**Targeting a given ionisation energy within films with (0001) faces**

Target: an ionisation energy of 8.22 eV within 0.20 eV, among 12 films with (0001) faces. Each candidate was calculated individually with HSE06@PBE using GPAW. Prior to these calculations, the crystal structures were relaxed with r2SCAN.

The table below lists the band gap of each candidate as known from earlier calculations.

```
candidate       crystal structure                               film  band gap (eV)
ZnSnO3(0001)                  R-3                             14.0 Å          3.632
Si2Ge2Cl(0001)                  –  13 Å, H-capped, Cl at the surface          1.118
GeO2(0001)                 P3_221                              5.7 Å          3.954
LaCl3(0001)                P6_3/m                              8.7 Å          6.548
LuInO3(0001)                  R-3                              9.8 Å          3.684
MgSiO3(0001)                  R-3                             18.3 Å          5.408
Lu2S3(0001)                  R-3c                              6.0 Å          2.996
Si2Ge2F(0001)                   –   13 Å, H-capped, F at the surface          1.148
BeF2(0001)                 P3_121                             10.6 Å          9.419
C(0001)                  P6_3/mmc                    6.2 Å, H-capped          3.358
LaOF(0001)                   R-3m                              6.7 Å          5.799
Si3As3N(0001)              P6_3/m                              5.7 Å          1.588
```

Within films with (0001) faces, earlier results link a larger band gap to a higher ionisation energy in most cases. The candidates were chosen on this basis.

The first candidate is C(0001), with an ionisation energy of 4.09 eV.

The result is too low. The next candidate, BeF2(0001), has a larger band gap (9.419 eV) and gives 11.54 eV.

Linear estimate: a band gap of about 6.718 eV. Nearest remaining candidate: LaCl3(0001), with 6.548 eV. Result: 8.07 eV.

With this result within the tolerance, the search is complete. It required three runs.